Our question concerns K3InCl6 (Fm-3m): which pressure yields a density of 2.505 g/cm³ within 0.020 g/cm³? We proceed by running PBEsol calculations in VASP. Since calculations could be done at 0, 1.5, 3 and 4.5 GPa only, the question must be answered among these values.

A first calculation at 0 GPa yields 2.354 g/cm³. Because pressure raises the density and the current value is too low, the search moves to 1.5 GPa. The result there is 2.512 g/cm³. The result is therefore acceptable and no further runs are needed.